**Search among crystals that contain selenium for a wanted minimum direct gap**

The question was which of 15 crystals that contain selenium would give a minimum direct gap of 1.26 eV, with a tolerance of 0.05 eV. Candidates were calculated one after the other with r2SCAN in VASP 6.6.1. Structural relaxation had been carried out earlier with r2SCAN+D3(BJ), and the relaxed structures were used as given. Before the search, the mean atomic mass of every candidate was already known. The values are listed here.

```
candidate  structure  mean atomic mass (u)
WMoTeSe3        C2/m                   107
W2TeSe2S        P3m1                   114
W2Se3S            Cm                   106
InSe            C2/m                    97
P8Se11O           P1                    57
HfSn2SeS5       P3m1                    73
In2Se3          R-3m                    93
Mo2TeSe2S     P2_1/m                    85
AlSe            C2/m                    53
GaSe            C2/m                    74
SnSe2           Ibam                    92
GeAsSe          Pnna                    76
W4TeSe4S3       P3m1                   106
ZrHf4Se10       C2/m                   106
P8Se11S           P1                    57
```

Among crystals that contain selenium, earlier results indicated that the minimum direct gap was mostly smaller where the mean atomic mass was higher. The search was guided by this.

We started with SnSe2, which gave 1.84 eV.

That was too high, so a crystal with a higher mean atomic mass came next: W2TeSe2S, whose mean atomic mass was 114 u. It gave 0.85 eV.

With the result too low, we chose InSe, whose mean atomic mass of 97 u was lower. Its calculation gave 1.62 eV.

With the result too high, we chose WMoTeSe3, whose mean atomic mass of 107 u was higher. Its calculation gave 1.24 eV.

With this result close enough to 1.26 eV, the search among the crystals was complete.